**Finding a crystal with a set minimum direct gap among crystals that contain indium**

Aim: among 13 crystals that contain indium, find one with a minimum direct gap of 0.56 eV (tolerance 0.05 eV). Each candidate is calculated in turn with r2SCAN+D3(BJ), using VASP 6.6.1. These calculations use geometries relaxed earlier with PBE. Each candidate's mean atomic mass, known beforehand, is listed below.

| candidate | structure | mean atomic mass (u) |
|---|---|---|
| Al3InSb2P2 | Pm | 63 |
| GaInS3 | Cm | 56 |
| AlGa3InN5 | Imm2 | 42 |
| GaIn3P4 | P-4m2 | 67 |
| AlInAsP | Pmm2 | 62 |
| GaInSn2O6 | R3 | 52 |
| In2O3 | R-3c | 56 |
| In2O3 | Pbcn | 56 |
| AlGa3In3P7 | R3m | 57 |
| LaInO3 | Pnma | 60 |
| Al2In3Sb5 | I-4m2 | 101 |
| Zn2InCuSe4 | I-42m | 78 |
| AlGa3InAs5 | Imm2 | 73 |

For crystals that contain indium, a higher mean atomic mass has mostly gone with a smaller minimum direct gap in earlier results. This guides the choice here. For AlGa3InN5, taken first, the calculated minimum direct gap is 1.54 eV. Since the last result is too high, tried LaInO3 (a higher mean atomic mass, 60 u) and got 3.28 eV. LaInO3 breaks the rule of thumb, moving away from the target. So the mean atomic mass does not settle the matter by itself. Carrying on. Result above target. Next candidate Al2In3Sb5, whose mean atomic mass of 101 u is higher. It gives 0.53 eV. This crystal meets the target of 0.56 eV. Search ended after three runs.